At what volume per atom is the pressure of Tl (fcc) 0.8 GPa, to within 0.2 GPa? We find out with BLYP calculations in VASP 6.6.1. Runs are possible only at 31.156, 32.573, 33.988, 35.404, 36.821, 38.237 and 39.655 Å³.

At 32.573 Å³, the first result is 1.9 GPa.

Because a smaller volume means a higher pressure, a value that is too high calls for a step toward 36.821 Å³. That run yields -0.7 GPa.

The linear estimate from the last two runs is about 34.4 Å³. We run at 33.988 Å³, the closest available setting, and get 0.8 GPa.

This lies within the tolerance, so the search ends after three runs.

All runs described above appear here in the order of their execution.

| volume per atom (Å³) | pressure (GPa) |
|---|---|
| 32.573 | 1.9 |
| 36.821 | -0.7 |
| 33.988 | 0.8 |